### Finding the biaxial strain in the (11-20) plane that gives TeO3 (R-3c) a chosen electronic permittivity

For TeO3 (R-3c), the question is which biaxial strain in the (11-20) plane brings the electronic permittivity to 5.34, within 0.01. Runs with PBEsol in the unnamed plane-wave code settle it. For this question the available settings are -4.5, -3, -1.5 and 0 %, and the answer must be drawn from among them.

A first calculation at -3 % yields 5.16. This is too low, and a single run does not tell us in which direction to move, so a second run is made at -4.5 %. It gives 5.13. The result moved away from the target, so the next run lies on the opposite side, at -1.5 %. It gives 5.23. Continuing in the same direction to 0 %, since the last step fell short, we find 5.34. The target of 5.34 is thus met within the tolerance, and the search ends.